Using PBE in VASP 6.6.1, I look for the biaxial strain in the (10-10) plane at which the density of Nb5N6 (P6_3/mcm) equals 7.436 g/cm³, within 0.010 g/cm³. Keep in mind that the calculations cover just -1.5, -1, -0.5 and 0 %. Values in between were not computed.

I begin with 0 %, which yields 7.407 g/cm³. The value so far is too low. Since stretching a crystal usually lowers its density, I know which side to search on, and I try -1 % next. It gives 7.506 g/cm³. The linear estimate from the last two runs is about -0.29 %. I use -0.5 %, the nearest available setting, which gives 7.457 g/cm³. The search ends without a match. The target of 7.436 g/cm³ lies between the results for -0.5 % and 0 %, which are neighbours, yet both miss the tolerance. I report -0.5 % as the closest, with 7.457 g/cm³. Interpolating linearly between the two gives about -0.29 %.